At which pressure does the mean nearest-neighbour distance of Ba2LaTaO6 (C2/m) come to 2.1552 Å, within 0.0020 Å? Calculations with PET-MAD-S 1.6 in UPET 0.3.1 answer this. Runs are available only at the following settings: 0, 2.5, 5 and 10 GPa.

The first calculation is done at 0 GPa and comes out at 2.1789 Å. The value so far is too high. Since pressure usually brings the atoms closer together, the next setting to try is 2.5 GPa, and it gives 2.1667 Å. Drawing a straight line through the last two results puts the target near 4.9 GPa. The closest setting on offer is 5 GPa, and it gives 2.1555 Å. This is close enough to 2.1552 Å, so no further runs are needed.